The question is at which strain along [111] under uniaxial stress the transverse strain of InP (zinc blende) comes to −0.287 %, within 0.050 %. It is settled by PBE calculations run in VASP. The settings open to us are limited to -2.4, -1.2, +1.2 and +2.4 %.

A first calculation at +2.4 % yields −0.489 %. A crystal that is stretched in one direction usually shrinks across it. With the current value too low, that points to +1.2 %, which gives −0.254 %.

Close enough to −0.287 %, and the search stops here. Between the runs, exactly −0.287 % corresponds to about +1.37 %.